This section determines the strain along [010] under uniaxial stress required for TaNb3C2N2 (Cm) to reach a uniaxial stress of 1.24 GPa within 0.20 GPa. All runs were performed in UPET 0.3.1 at the PET-OMat-S level. Of all conceivable settings, runs are possible only at -2, -1, +1 and +2 %.

An initial calculation at +2 % resulted in 1.59 GPa. Because more stretching needs more tensile stress, a result that is too high indicates on which side the next setting lies. -1 % was therefore run, giving -0.99 GPa. As the results at -1 % and +2 % fall on either side of the target, +1 % was calculated next and gave 0.62 GPa. No setting meets the target. The target of 1.24 GPa lies between the results for the neighbouring settings +1 % and +2 %, but neither is within the tolerance. The closest result, 1.59 GPa, was obtained with +2 %. Linear interpolation between the two results reaches the target at about +1.6 %.

For reference, the runs described above are tabulated below in order of execution.

| strain (%) | uniaxial stress (GPa) |
|---|---|
| 2 | 1.59 |
| -1 | -0.99 |
| 1 | 0.62 |